For Ga4TeSe2S (R3m), we search for the biaxial strain in the (0001) plane that yields an effective electron mass of 0.22 mₑ, allowing a deviation of 0.04 mₑ. Each trial is a calculation with PBE+D3 in SIESTA. Before these calculations, the crystal structures had been relaxed with a different method, namely PBE+D3(BJ). In answering it, we can draw only on calculations at -2.4, -1.2, 0 and +1.2 %, the settings at which runs are possible.

The first run, at 0 %, gives 0.11 mₑ.

So far the value is below the target. To learn which way to go, we make a second run at -1.2 %, and it returns 0.13 mₑ.

Moving further in the same direction, to -2.4 %, follows from the last step having come up short. The result there is 0.33 mₑ.

In the end, no setting qualifies. The target of 0.22 mₑ falls between the results for the adjacent settings -2.4 % and -1.2 %, and both lie outside the tolerance. The closest result belongs to -1.2 %, namely 0.13 mₑ, and linear interpolation between the two indicates that the target would be met at about -1.7 %.